### Density of SiO2 (Cc) as a function of pressure

For SiO2 (Cc), which pressure gives a density of 2.39 g/cm³? Within 0.02 g/cm³ is close enough. Calculations with PBEsol in Quantum ESPRESSO will tell. Runs are only possible at 0, 2, 4 and 6 GPa.

Run one, at 0 GPa, returns 2.17 g/cm³. The current value is too low. It is known that pressure raises the density. This points towards 4 GPa, which gives 2.54 g/cm³.

A straight line through the last two runs reaches the target at about 2.4 GPa. The nearest setting available is 2 GPa. It gives 2.38 g/cm³. This meets the target of 2.39 g/cm³. We stop here.

The table below lists every run described above, in the order in which they were made.

```
pressure (GPa)  density (g/cm³)
0                          2.17
4                          2.54
2                          2.38
```